Identifying a crystal with a given volume per atom among crystals that contain indium

We search 12 crystals that contain indium for one with a volume per atom of 15.822 Å³ within 0.500 Å³, calculating volume per atom with SevenNet-0 in SevenNet 0.13.0 for one candidate at a time. For guidance, the already known mean atomic mass of the candidates is tabulated below.

<table>
<tr><th>candidate</th><th>mean atomic mass (u)</th></tr>
<tr><td>AlGaIn2N4 (Aem2)</td><td>47.80</td></tr>
<tr><td>InAu2Sb (P-6m2)</td><td>157.63</td></tr>
<tr><td>ScGa2InN4 (P-42m)</td><td>44.41</td></tr>
<tr><td>ScInCu2O4 (P-3m1)</td><td>43.86</td></tr>
<tr><td>InN (zinc blende)</td><td>64.41</td></tr>
<tr><td>InBPN (P3m1)</td><td>42.65</td></tr>
<tr><td>Ga5InAs5P (P1)</td><td>72.42</td></tr>
<tr><td>ZnIn6SnN8 (P3m1)</td><td>61.57</td></tr>
<tr><td>InAgAu2 (I-4m2)</td><td>154.16</td></tr>
<tr><td>Ga3InAs4 (Pm)</td><td>77.96</td></tr>
<tr><td>Sc3In2N5 (Immm)</td><td>43.45</td></tr>
<tr><td>GaIn3P4 (P-43m)</td><td>67.26</td></tr>
</table>

Candidates are ordered using a trend found earlier for crystals that contain indium, in which a higher mean atomic mass mostly goes with a larger volume per atom.

The search starts with InAu2Sb: 23.779 Å³.

Since the result is too high, the next candidate has a lower mean atomic mass. Ga3InAs4, with 77.96 u, gives 25.200 Å³.

Ga3InAs4 departs from the assumed trend, so factors other than mean atomic mass also contribute. The search continues. Since the result is too high, the next candidate has a lower mean atomic mass. InBPN, with 42.65 u, gives 14.040 Å³.

From a linear fit to the last two results, the target corresponds to a mean atomic mass near 48.29 u. AlGaIn2N4, at 47.80 u, is calculated next: 13.458 Å³.

The rule of thumb fails for AlGaIn2N4, showing that mean atomic mass is an incomplete guide. Further candidates are evaluated. Since the value falls short of the target, the next candidate should have a higher mean atomic mass. The choice falls on GaIn3P4 (67.26 u), which gives 24.956 Å³.

The next candidate, ZnIn6SnN8, has a lower mean atomic mass of 61.57 u, chosen because the last result was too high. Its result is 15.575 Å³.

With this result, the crystal matching the target of 15.822 Å³ is found.